Matching a required electron affinity within a set of films that contain sodium

Calculations with HSE06@PBE in GPAW were run one candidate at a time to find which of 12 films that contain sodium gives an electron affinity of 2.29 eV within 0.07 eV. Structural relaxation had been done separately, with r2SCAN. The table below records the band gap of each candidate, as obtained in earlier calculations.

```
candidate       crystal structure                     film  band gap (eV)
NaSbO3(100)                  Pnma                    8.2 Å           2.57
Na3Sb(110)                  Fm-3m                   10.7 Å           0.76
NaYS2(11-20)                 R-3m                    5.9 Å           2.89
NaBF4(001)                   Cmcm                   10.4 Å          10.04
NaAgCl2(001)                    –  11 Å, Na at the surface           3.24
Na2Se(110)           antifluorite                    4.8 Å           2.95
Na4SeS(101)                P4/mmm                    7.7 Å           3.09
KNaTe(001)                   Pnma                    9.2 Å           2.51
NaHO(010)                  P2_1/m                   11.8 Å           4.27
NaLaTe2(10-10)               R-3m                    4.0 Å           1.69
NaTaN2(11-20)                R-3m                    7.8 Å           2.09
NaMgF3(001)                  Pnma                    5.3 Å           7.85
```

The candidates were ordered using a trend found in earlier results for films that contain sodium: those with a larger band gap mostly had a smaller electron affinity.

A first calculation for NaMgF3(001) returned 1.74 eV. The value was below the target. NaHO(010) followed, with a smaller band gap of 4.27 eV, and yielded 1.31 eV. The rule of thumb failed for NaHO(010), whose result moved further from the target. The band gap was clearly not the only influence, and the search proceeded. With the result too low, the search moved to a smaller band gap: NaLaTe2(10-10) (1.69 eV), which gave 3.09 eV. The last two results, joined by a straight line, indicated a band gap of roughly 2.85 eV. The next candidate was NaYS2(11-20) (2.89 eV), giving 2.30 eV. The requirement was met, and no further crystals were examined.